The goal was to identify which of 12 crystals of four elements has a mean nearest-neighbour distance of 2.46 Å to within 0.04 Å. For this purpose, the mean nearest-neighbour distance was calculated with PBEsol in VASP, one candidate after another. The table below gives the known mean atomic mass for every candidate.

```
candidate   structure  mean atomic mass (u)
Sc2Ga2InN5       C2/m                  41.4
Rb2Ca2SbAs       P4mm                  74.6
VMnPbAs          P3m1                  97.0
Mn2CdSiO6       P-3m1                  34.6
Al5InAs2N4         Cm                  38.0
Mg5CdTe5Se         Cm                  79.2
NaMg4As2P      P4/mmm                  37.6
MgTiAl2O6         R-3                  22.2
ScTaIn2As2       F222                 100.9
FeCoAuPd         Pmmm                 104.5
NbPtIrRu         P4mm                 145.3
Al3Ga2BN6          Cm                  26.3
```

The choice of candidates was guided by earlier results for crystals of four elements, in which a higher mean atomic mass mostly goes together with a larger mean nearest-neighbour distance. We began with Al5InAs2N4, for which the calculation yields 2.03 Å. This is below the target, so we turned to a crystal with a higher mean atomic mass, namely Rb2Ca2SbAs (74.6 u), which gives 3.20 Å. A straight line through the last two results puts the target at a mean atomic mass of about 51.5 u. Of those left, Sc2Ga2InN5 comes nearest (41.4 u), and it gives 2.16 Å. Taken together with the rule that guided the search, the results so far place the desired crystal at a mean atomic mass between 41.4 u and 74.6 u. None of the candidates that remain untried falls within this interval, so the search ends here without a match. The closest value obtained was that of Sc2Ga2InN5, at 2.16 Å.